Which of 12 crystals that contain platinum has a Fermi velocity of 3.906 ×10⁵ m/s, within 0.080 ×10⁵ m/s? The Fermi velocity is calculated with vdW-DF-C09 in SIESTA, one candidate at a time. The following table collects the volume per atom of the candidates from earlier calculations.

\begin{tabular}{lrr}
\hline
candidate & structure & volume per atom (Å³) \\
\hline
PtRh & R-3m & 14.408 \\
PtIr & R-3m & 14.635 \\
Ni2Pt & Immm & 12.178 \\
LaHfPt2 & Amm2 & 21.041 \\
PtRu & P4/mmm & 14.237 \\
NiPt3 & Cu3Au type & 14.026 \\
PtRh2Mo & Pmm2 & 14.336 \\
InPt3 & Cu3Au type & 16.100 \\
CaHfPt2 & Amm2 & 19.379 \\
PdPt & P4/mmm & 14.829 \\
CoPt & CsCl type & 13.256 \\
CoPt & P4/mmm & 12.993 \\
\hline
\end{tabular}

Within crystals that contain platinum, the Fermi velocity has mostly been higher where the volume per atom is larger, according to earlier results. This rule, limited to crystals that contain platinum, steers the choice of candidates.

We begin with LaHfPt2. Its Fermi velocity comes out as 4.350 ×10⁵ m/s. Because this is too high, we try CaHfPt2, which has a smaller volume per atom (19.379 Å³), and obtain 4.549 ×10⁵ m/s. Contrary to the rule of thumb, CaHfPt2 takes the value further from the target. Clearly the volume per atom is not the only factor, and we go on. Since the result lies above the target, we turn to a crystal with a smaller volume per atom. This is InPt3, at 16.100 Å³, and it gives 3.911 ×10⁵ m/s. That is within the tolerance of the target, and this crystal is the one we wanted.